Crystals that contain zinc: looking for a given effective electron mass

Out of 14 crystals that contain zinc, we want one whose effective electron mass comes to 0.240 mₑ, with a tolerance of 0.030 mₑ. The effective electron mass is computed with PBEsol in VASP 6.6.1, one candidate after another. We start from the band gap of each candidate, which earlier calculations provide. The table shows the values.

```
candidate,structure,band gap (eV)
ZnCd3S4,P-4m2,1.16
Ca4ZnCdN4,Cmmm,0.32
ZnIn2S4,spinel,1.28
MgZnSn2O6,Cm,1.54
Mg4ZnCdO6,P2/m,2.41
ZnGa4CdO8,F-43m,1.98
Mg3ZnGe2O8,R-3m,2.34
Zn2CdGeO4,Pm,1.60
MgZnCd2Te4,P-42m,1.12
MgZn4Hg3S8,Pm,0.68
ZnCd3Te3Se,Amm2,0.57
Mg3Zn6Cd3Se11S,P31m,0.90
Mg2ZnCd2Se2S3,Cm,1.48
Zn5Te3Se2,I-4m2,0.96
```

For crystals that contain zinc, earlier results suggest that the band gap and the effective electron mass rise together: a larger band gap mostly means a larger effective electron mass. The choice of candidate follows this rule.

The search begins with Mg3ZnGe2O8. Its effective electron mass is 0.293 mₑ. The value is above the target, so we go to a smaller band gap. ZnGa4CdO8, with 1.98 eV, gives 0.215 mₑ. This crystal meets the target of 0.240 mₑ within the tolerance, so we stop after two runs.